## Finding a wanted band gap among crystals of four elements

Which of 9 crystals of four elements has a band gap of 1.391 eV, within 0.200 eV? We calculate the band gap one candidate at a time with PBEsol0 in VASP 6.6.1. Structural relaxation was done in a separate step with PBEsol, ahead of these calculations. The candidates and their mean atomic mass, which is known in advance, are as follows.

```
candidate           mean atomic mass (u)
La4ZrHf2O12 (R-3)                  62.94
Sr6SeCN2 (P4/mmm)                  64.47
BaLaBiI8 (C2)                     136.40
NaMgHBr2 (Pmmm)                    41.62
Zn3HgTe3Se (R3m)                  107.31
Ga7As2P3N2 (Cm)                    54.20
AlGaIn2Sb4 (P-42m)                101.67
Al3GaAsP3 (Amm2)                   39.81
Sr2ZrTiO6 (Fm-3m)                  41.03
```

For crystals of four elements, earlier results suggest a simple guide: a higher mean atomic mass usually comes with a smaller band gap. The search begins with Sr2ZrTiO6, which gives 4.702 eV. With the result above the target, the next choice is AlGaIn2Sb4, which has a higher mean atomic mass of 101.67 u. Its result is 1.475 eV. With this result within the tolerance, we have found our crystal after two runs in total.